Which of 11 crystals that contain palladium has a mean nearest-neighbour distance of 2.7481 Å, within 0.0100 Å? The mean nearest-neighbour distance is calculated with HSE06 in the unnamed code, one candidate at a time.

The mean atomic mass of every candidate is known beforehand:

| candidate | structure | mean atomic mass (u) |
|---|---|---|
| Pd3Pt | I4/mmm | 129 |
| PdGe | NiAs type | 90 |
| TaNbPd2 | Pccm | 122 |
| AlCuPd2 | Pmma | 76 |
| AuPd3 | I4/mmm | 129 |
| Ti2TaPd3Ge3 | Amm2 | 90 |
| NiCu2Pd3Sn2 | Pmmm | 93 |
| NiPdGe | P4/nmm | 79 |
| Pd3PtSi8 | Pm-3m | 62 |
| NiCuPdSn | Pmmm | 87 |
| Al4CoPd4 | Cm | 66 |

For crystals that contain palladium, earlier results show that the mean nearest-neighbour distance is mostly larger where the mean atomic mass is higher. This helps in choosing which candidate to try.

First comes AlCuPd2, with a mean nearest-neighbour distance of 2.5669 Å.

Too low. The search moves to a higher mean atomic mass and takes Pd3Pt (129 u). Its result is 2.7430 Å.

The result meets the target value 2.7481 Å. This crystal is the one sought, found after two runs.